**Going through crystals that contain tungsten to match a formation energy**

Let's search 13 crystals that contain tungsten for one whose formation energy comes to -1.10 eV/atom, within 0.05 eV/atom, calculating one candidate at a time with rev-vdW-DF2 in Quantum ESPRESSO. Here is the mean nearest-neighbour distance for every candidate, taken from earlier calculations:

```
candidate         mean nearest-neighbour distance (Å)
WSnTe4 (P2/m)                                   2.780
Nb2ReWS8 (Pmm2)                                 2.419
W2Se3S (Cm)                                     2.479
WBiI (P-6m2)                                    2.864
ReWS4 (C2/m)                                    2.397
ZrW2S6 (P-3m1)                                  2.473
WMoTeS3 (Cm)                                    2.465
TaNbW2S8 (P-6m2)                                2.446
WMo3Te2S6 (Imm2)                                2.464
Hf2WTe3S3 (Cm)                                  2.596
ZrWSnSe6 (P3m1)                                 2.652
W4PI (P4mm)                                     2.709
TaAlW (P-6m2)                                   2.684
```

Going by earlier results for crystals that contain tungsten, those whose mean nearest-neighbour distance is larger mostly have a formation energy that is higher. That steers the next pick.

First up is WSnTe4, at 0.02 eV/atom. The value is too high. A crystal with a smaller mean nearest-neighbour distance is taken next, ZrW2S6 (2.473 Å), and gives -0.94 eV/atom. A linear estimate from the last two results suggests a mean nearest-neighbour distance of roughly 2.422 Å. The nearest remaining candidate is Nb2ReWS8, with 2.419 Å, and it gives -1.06 eV/atom. So this is the crystal we were looking for.